The minimum direct gap of crystals of space group R3 and the search for a target value

Among 9 crystals of space group R3, one with a minimum direct gap of 1.0 eV (tolerance 0.1 eV) is sought. Each candidate is calculated in turn with rVV10 in the unnamed code. From earlier calculations, the candidates have the following formation energies.

```
candidate  formation energy (eV/atom)
Cd2AsPSe6                       −0.23
PtIClO8                          0.02
Sn3SeS5                         −0.46
GaAsP2Te6                        0.08
Zr3SeS5                         −1.64
Hf3SeS5                         −1.63
Mo3Te5Se                        −0.16
GaAsP2S6                        −0.29
GaAsP2Se6                       −0.09
```

Among crystals of space group R3, a higher formation energy has mostly gone with a smaller minimum direct gap in earlier results, and the choice follows this.

The first run, for GaAsP2Te6, gives 0.5 eV. The result is too low. Sn3SeS5, with the lower formation energy of −0.46 eV/atom, follows and gives 1.0 eV. This is the crystal sought. The search took two runs.